I want to find which of the 14 crystals of four elements reaches an effective hole mass of 0.353 mₑ, within 0.060 mₑ. To answer this I calculate one candidate at a time with revPBE in SIESTA 5.4.2. All structures used here had already been relaxed with PBE. I collected the minimum direct gap of the candidates from earlier calculations in the following table.

| candidate | structure | minimum direct gap (eV) |
|---|---|---|
| YSc2In2N5 | R3m | 1.79 |
| SrZr2PbO6 | I-42m | 3.43 |
| Ga3In2AsP4 | Imm2 | 0.89 |
| Zn5TeSe2S2 | R3m | 0.53 |
| YSc4InN6 | C2 | 1.48 |
| Sc2AlIn2N5 | R3m | 2.10 |
| KNaH2Se2 | Pm | 2.50 |
| SrSn2PbO6 | I-42m | 1.62 |
| MgCd5Se3S3 | P3m1 | 1.05 |
| Sr2CaTi2O7 | I4mm | 2.20 |
| Li2WGeO6 | R-3 | 3.01 |
| CdHgC2O6 | R-3 | 2.68 |
| Cs2CuAgO2 | C2/m | 1.41 |
| ZnHgC2O6 | R-3 | 2.87 |

For crystals of four elements, earlier results link a larger minimum direct gap to a larger effective hole mass in most cases. That guided which candidate I took.

The first candidate is Sc2AlIn2N5, with an effective hole mass of 0.688 mₑ.

Since the result is above the target, I picked a crystal with a smaller minimum direct gap: SrSn2PbO6, at 1.62 eV. It gives 1.570 mₑ.

The rule of thumb fails for SrSn2PbO6, whose result is further from the target. I note that minimum direct gap is not decisive and go on. Since the result is above the target, I picked a crystal with a smaller minimum direct gap: Zn5TeSe2S2, at 0.53 eV. It gives 0.302 mₑ.

That is within tolerance of the target, so this is the crystal the search was for.